### On the pressure required for a prescribed lattice parameter c of Si5Ge (P3m1)

We determine the pressure at which the lattice parameter c of Si5Ge (P3m1) reaches 9.4216 Å to within 0.0060 Å, using Tersoff calculations performed with LAMMPS 22 Jul 2025. Calculations could be carried out only at 0, 1, 2 and 3 GPa.

We begin at 0 GPa, which gives 9.4680 Å.

The current value is too high. As pressure usually shortens the lattice parameters, the appropriate next setting is 2 GPa, for which the calculation returned 9.4032 Å.

The straight line through the preceding two runs meets the target at roughly 1.4 GPa. At the nearest available setting, 1 GPa, the result is 9.4348 Å.

No available setting meets the target of 9.4216 Å within the tolerance. The adjacent settings 1 GPa and 2 GPa bracket it, and the nearer result is that of 1 GPa, namely 9.4348 Å. A straight line between the two results would reach the target near 1.4 GPa.